To find a crystal with a mean nearest-neighbour distance of 2.696 Å, within 0.020 Å, among 11 crystals of three elements, we calculate the mean nearest-neighbour distance of the candidates one by one, with LDA in SIESTA 5.4.2.

The table below lists the known mean atomic mass of each candidate.

| candidate | structure | mean atomic mass (u) |
|---|---|---|
| AlPbTe | R-3m | 120.6 |
| Sb2TeSe2 | R-3m | 105.8 |
| Ni6Ge2P | P-62m | 58.7 |
| NaBiS2 | P4/mmm | 74.0 |
| W3MoS8 | R3m | 75.3 |
| AlCuAg2 | I-4m2 | 76.6 |
| HfWO4 | P4/nmm | 71.1 |
| Zn4NiCu3 | I4/mmm | 63.9 |
| Si3Ge2C3 | Fmm2 | 33.2 |
| Zn3CuSn2 | Pmm2 | 82.9 |
| B2SbAs | P-4m2 | 54.6 |

Earlier results for crystals of three elements show that those with a higher mean atomic mass mostly have a larger mean nearest-neighbour distance, and this guides the choice.

We start with HfWO4, which gives 2.124 Å. The value falls short, so we go to AlPbTe, whose mean atomic mass of 120.6 u is higher. We obtain 2.701 Å. This crystal satisfies the requirement, and we can stop after two runs.